Question: at which biaxial strain in the (001) plane does the volume per atom of SnPbO2 (P4mm) reach 18.35 Å³, within 0.03 Å³? We answer it with calculations using r2SCAN+rVV10 in VASP. The available settings are 0, +1.2, +2.4 and +3.6 %. There are no runs at any other setting.

We start at 0 %. That gives 18.17 Å³. We know that stretching a crystal usually gives it more volume. With the current value too low, that points to +1.2 %, and the run there gives 18.35 Å³. This lies within the tolerance of the target, and the search is done.